Among 12 crystals of three elements, a crystal with a minimum direct gap of 1.633 eV, to within 0.100 eV, was sought. Candidates were calculated one after another with HSE06, using VASP. The calculations used structures that had previously been relaxed with PBEsol. The candidates are listed below together with their mean atomic mass, which was known in advance.

```
candidate  structure  mean atomic mass (u)
Sc3TaO7       C222_1                    39
Al2InN3         Immm                    35
KLuF4           R-3m                    48
Al5In2Sb7      I-4m2                    87
GaInSb2         P3m1                   107
B5As2P3          R3m                    30
Ce2TiO6        P-3m1                    47
ZrTiO4        I4_1/a                    34
MgZn2O3       I4/mmm                    34
LiCu7O4         C2/m                    43
Ca2SeS         P-6m2                    48
AlGa2As3        Imm2                    65
```

For crystals of three elements, previous results indicated that the mean atomic mass and the minimum direct gap mostly moved in opposite directions, those with a higher mean atomic mass having a smaller minimum direct gap. This informed the selection.

1. For GaInSb2, the first candidate, the calculated minimum direct gap was 0.172 eV.
2. As the value fell short of the target, the next candidate was AlGa2As3, whose mean atomic mass was lower at 65 u. The result was 1.855 eV.
3. As the value exceeded the target, the next candidate was Al5In2Sb7, whose mean atomic mass was higher at 87 u. The result was 1.662 eV.

This crystal matched the target of 1.633 eV, and the search ended after three runs.